Our target is a mean nearest-neighbour distance of 2.00 Å, with a tolerance of 0.06 Å. The candidates are 12 crystals that contain rubidium. We compute their mean nearest-neighbour distances one by one with SevenNet-0+D3(BJ) in SevenNet. We already have the mean atomic mass for each crystal. It is shown in the table.

```
candidate    structure  mean atomic mass (u)
Rb3KNi2O4         Amm2                    48
RbCl         CsCl type                    60
RbLuSe2           R-3m                   105
RbK3Ni2O4         Amm2                    38
Rb2MgF4         I4/mmm                    39
RbKNiO2           Cmcm                    43
Rb2SnBr6         Fm-3m                    85
RbI          CsCl type                   106
RbLiMn3O6           C2                    32
RbBF4             Cmcm                    29
CsRbBi2F8         P2/m                    66
Cs3Rb3Br2O2       Fmmm                    85
```

Earlier results give us a guide for crystals that contain rubidium. The mean atomic mass and the mean nearest-neighbour distance mostly rise together in them. So a higher mean atomic mass points to a larger mean nearest-neighbour distance.

1. The search begins with RbBF4, which gives 1.65 Å.
2. That value is too low. A higher mean atomic mass should help, so we try RbKNiO2 (43 u). The result is 2.14 Å.
3. A linear estimate from the last two results suggests a mean atomic mass of about 39 u. Among those left, Rb2MgF4 is nearest, at 39 u. Its result is 2.26 Å.
4. This is unexpected. The result for Rb2MgF4 is further from the target, although its mean atomic mass pointed the other way. Other factors besides the mean atomic mass must matter. We carry on. We are above the target. We therefore move to a lower mean atomic mass. The candidate RbLiMn3O6 has 32 u and gives 2.02 Å.

This is within the tolerance. So this crystal is the one we were looking for.